We look for the biaxial strain in the (0001) plane at which CrSe2 (P6_3/mmc) has a band gap of 0.377 eV, within 0.020 eV, using LDA calculations in Elk. Before these calculations, the crystal structures had been relaxed with rev-vdW-DF2. Calculations are available only at the following settings: -2, -1, 0, +1 and +2 %.

The search begins at 0 %, with a result of 0.552 eV. The result exceeds the target. A second run at +2 %, needed to find the direction, yields 0.322 eV. Since the target falls between the runs at 0 % and +2 %, we try +1 %, between them, and obtain 0.433 eV. No setting meets the tolerance. The target of 0.377 eV lies between the results for the neighbouring settings +1 % and +2 %, but neither is close enough. The nearer one is +2 %, with 0.322 eV. A straight line between the two results reaches the target at about +1.5 %.